The task is to identify, from 15 crystals that contain magnesium, a crystal whose electronic permittivity equals 6.406 within 0.100. I proceed candidate by candidate, calculating the electronic permittivity with PBEsol in VASP. Earlier calculations provide the minimum direct gap of every candidate, and I collect them here.

```
candidate    structure  minimum direct gap (eV)
MgZn2Se3          P3m1                      1.4
MgZrInIr         F-43m                      1.3
MgIn4CdO8        F-43m                      1.5
MgZnMo2O8           P2                      2.4
Mg3PH3           Pm-3m                      2.5
Mg2SiSnN4          I-4                      2.4
LaLuMgO4          I4mm                      3.0
MgSe       zinc blende                      2.5
MgO           wurtzite                      3.4
MgSiO3             R3c                      5.5
MgTa2O6       P4_2/mnm                      2.9
MgZnO2           I-42d                      1.9
MgIn2S4         spinel                      1.7
Mg5ZnO6           P31m                      2.9
Mg3ZnO4          Pm-3m                      3.4
```

To choose among the candidates, I rely on a trend seen in earlier results for crystals that contain magnesium: where the minimum direct gap is larger, the electronic permittivity is mostly lower. The search starts with Mg5ZnO6. Its electronic permittivity is 3.211. This is too low, so I turned to a crystal with a smaller minimum direct gap: MgZnO2, whose minimum direct gap is 1.9 eV. It gives 3.764. The result is below the target. Moving to a smaller minimum direct gap, I took MgZrInIr, at 1.3 eV, which gives 20.186. On a linear estimate, the target corresponds to a minimum direct gap of about 1.8 eV. Among the candidates not yet tried, MgIn2S4 is closest with 1.7 eV. Its result is 6.301. A straight line through the last two results puts the target at a minimum direct gap of about 1.7 eV. Of the remaining candidates, MgIn4CdO8 comes nearest, at 1.5 eV, and it gives 4.467. The result for MgIn4CdO8 does not follow the rule of thumb and lies further from the target. The minimum direct gap is therefore not the only factor, and I continue. Since the value falls short of the target, the next candidate should have a smaller minimum direct gap. I chose MgZn2Se3 (1.4 eV) and obtained 6.456. I stop here, since this crystal meets the target of 6.406.